The question now is which of 10 films that contain aluminium has an electron affinity of 4.334 eV, to within 0.030 eV. I calculate the electron affinity with PBE in Quantum ESPRESSO, one candidate at a time. The table below lists the band gap of every candidate, taken from earlier calculations.

```
candidate           crystal structure                    film  band gap (eV)
YSc3Al2In3N9(010)                   –  7 Å, Al at the surface           0.78
Al2GaAs2P(010)                     Cm                  10.0 Å           0.89
AlGaTlP3(010)                    Imm2                   6.0 Å           0.40
Al3Ga2SbAs4(11-20)                R3m                   8.2 Å           0.98
ZnAlInS4(11-20)                   R3m                   4.0 Å           1.66
Al3Ga2As2P3(11-20)                R3m                   7.9 Å           1.25
AlInCu2O4(010)                   C2/m                   6.2 Å           0.43
Al2In3As2P3(11-20)                R3m                   4.1 Å           1.91
Al2GaInP4(010)                     Cm                   9.9 Å           1.13
AlBiO3(11-20)                     R3c                   8.1 Å           2.87
```

For films that contain aluminium, I know from earlier results that the electron affinity mostly falls as the band gap rises. Where I need a smaller electron affinity, I pick a candidate whose band gap is larger. The first candidate is YSc3Al2In3N9(010). It gives 3.905 eV. That is too low, so I turn to a crystal with a smaller band gap: AlGaTlP3(010), at 0.40 eV. It gives 4.765 eV. Drawing a straight line through the two latest points, I expect the target at a band gap of about 0.59 eV. I take AlInCu2O4(010), at 0.43 eV, the nearest one left, and obtain 4.324 eV. That is within the tolerance, so this is the crystal I was looking for.